# TaMoN2 (C2/m): the strain along [010] under uniaxial stress required for a specified density

The aim was to find the strain along [010] under uniaxial stress at which the density of TaMoN2 (C2/m) reached 12.074 g/cm³ within 0.007 g/cm³. This was determined from PBE calculations in VASP. The grid of settings comprised -2.4, -1.6, -0.8 and 0 % only.

Starting at 0 %, we obtained 12.032 g/cm³. Because stretching a crystal usually lowers its density, and the result up to that point was too low, −1.6 % was chosen next. It gave 12.125 g/cm³.

The straight line through the previous two runs crossed the target at about −0.72 %. At −0.8 %, the setting nearest to this, the value was 12.078 g/cm³. This agreed with the target of 12.074 g/cm³ within the tolerance, and no more runs were needed after three runs.